The goal is to find the pressure at which the band gap for H5C9SClO (P-1) comes to 2.92 eV, within 0.02 eV. I ran evGW0@PBEsol calculations in VASP 6.6.1 at several settings. The structures themselves come from an earlier relaxation with HSE06+D3, not with the method used here. Runs are limited to 0, 0.5, 1 and 2 GPa, and no other settings are available.

First run: 0 GPa, giving 3.11 eV.

Since the first run used an extreme setting and its value was too high, the search can only move one way from there. The next run, with 1 GPa, gave 2.91 eV.

This one is inside the tolerance, which ends the search.